The goal is an electron affinity of 2.425 eV for Mg3ZnO4 (P4/mmm), with a tolerance of 0.010 eV, and the setting we vary is the thickness of a film with (110) faces. Each run is a PBE+D3(BJ) calculation in CP2K. One thing to keep in mind: the structures were relaxed beforehand with a different method, PBEsol. We can only run the calculation at a fixed set of settings, namely 4.2, 6.3, 8.5 and 10.6 Å.

At 10.6 Å, the first calculation comes out at 2.387 eV.

So the opening run was at the edge of the range, and it gave too low a value. There is no room to go further out, which means every remaining candidate is on one side. We take 8.5 Å next and get 2.428 eV. This is close enough to the target of 2.425 eV, and we can stop.